### Picking a crystal by its mean nearest-neighbour distance from crystals that contain lutetium

Using WC in SIESTA, I calculate the mean nearest-neighbour distance of 11 crystals that contain lutetium one by one until one comes to 2.158 Å, within 0.030 Å.

The following table gives the known mean atomic mass of every candidate.

```
candidate         mean atomic mass (u)
Lu2Zn3In3 (Pmm2)                   111
Lu2Ga3In3 (Pmm2)                   113
LuMg2 (P6_3/mmc)                    75
LuSiO (R-3m)                        73
LuScO3 (P3m1)                       54
LuYN2 (P-3m1)                       73
LuCuS2 (P3m1)                       76
LuScO3 (I4/mcm)                     54
LuScBiSb (R3m)                     138
LaLu2ScO6 (P3m1)                    63
LuAlO3 (C2/m)                       50
```

In earlier results for crystals that contain lutetium, the mean atomic mass and the mean nearest-neighbour distance mostly rise together: a higher mean atomic mass usually means a larger mean nearest-neighbour distance. I let this guide the search.

Starting with Lu2Ga3In3, I find 2.985 Å.

The result is above the target. I therefore choose LuScO3 (P3m1), with a lower mean atomic mass of 54 u, and get 2.147 Å.

This is the crystal I was after, which ends the search.